# B4AsP3 (I-42m): finding the strain along [001] under uniaxial stress that gives the wanted band gap

At which strain along [001] under uniaxial stress does the band gap of B4AsP3 (I-42m) come to 1.1 eV, within 0.1 eV? We run GLLB-SC calculations in GPAW to find out. We relax the crystal structures with PBEsol before these calculations. We restrict the search to -3, -2, -1 and 0 %, since the setup allows runs at these settings only.

At 0 %, the first calculation yields 1.8 eV. At the outermost setting the first run gives a value that is too high. The remaining candidates all lie on one side, and the next run, with -1 %, gives 1.5 eV.

A linear estimate from the last two runs puts the target near -2.3 %. We run the nearest available setting, -2 %, and get 1.3 eV. By a linear estimate, the target lies at about -3.0 %. The run at -3 %, the nearest available setting, gives 1.0 eV. We meet the target of 1.1 eV at -3 %, with 1.0 eV. This takes four runs altogether.